## Finding a crystal with the wanted band gap among crystals that contain zirconium

I was looking for one among 10 crystals that contain zirconium with a band gap of 5.036 eV, to within 0.200 eV. Each candidate was calculated in turn in the unnamed code using r2SCAN+rVV10. Earlier calculations had given the mean nearest-neighbour distance for every candidate, listed below.

```
candidate,mean nearest-neighbour distance (Å)
ZrTi5 (P-62m),2.9022
Li4ZrCO6 (C2),1.6886
ZrHfSiGeO8 (I-4),1.7795
Ba2ZrTiO6 (P4/mmm),2.1739
ZrSe2 (CdI2 type),2.6915
ZrFe6Ge4 (R-3m),2.5093
ZrHf2Pb3O9 (Pmm2),2.1328
ZrTi2Pb3O9 (P-3m1),2.0915
ZrNi (Cmcm),2.6309
ZrSnS4 (P-3m1),2.5687
```

Earlier results for crystals that contain zirconium showed that those with a larger mean nearest-neighbour distance mostly had a smaller band gap, so I used that to guide the choice.

1. The search began with ZrSnS4, for which I got 1.231 eV.
2. The result was below the target, so the next candidate needed a smaller mean nearest-neighbour distance. I chose ZrHfSiGeO8 (1.7795 Å), which gave 4.763 eV.
3. The last two points, on a straight line, pointed to a mean nearest-neighbour distance of about 1.7185 Å. Among the remaining crystals, Li4ZrCO6 with 1.6886 Å was closest. It gave 4.987 eV.

With this crystal inside the tolerance, the search was complete after three runs.